Target: formation energy equal to -0.481 eV/atom within 0.100 eV/atom, among 11 crystals of space group P2_1. Method PBEsol, code GPAW 26.7.0, one candidate per run. Known beforehand for each candidate is its mean atomic mass:

```
candidate,mean atomic mass (u)
RuMoGe2,85.57
CoIrGe2,99.10
ZrNbO4,41.35
AlNO4,17.50
LaNbO4,49.30
InCo2Sb,88.61
CoPdSiGe,66.52
TiMnSi2,39.74
VWO4,49.80
InFe2P,64.37
NiRuGe2,76.26
```

For crystals of space group P2_1, previous results show a trend: higher mean atomic mass, mostly higher formation energy. The choice of candidates follows it.

1. First candidate: AlNO4, with a formation energy of -1.062 eV/atom.
2. Too low. Moving to a higher mean atomic mass, I ran TiMnSi2 (mean atomic mass 39.74 u) and got -0.519 eV/atom.

That is close enough to -0.481 eV/atom to be within the tolerance, so this crystal is the one sought.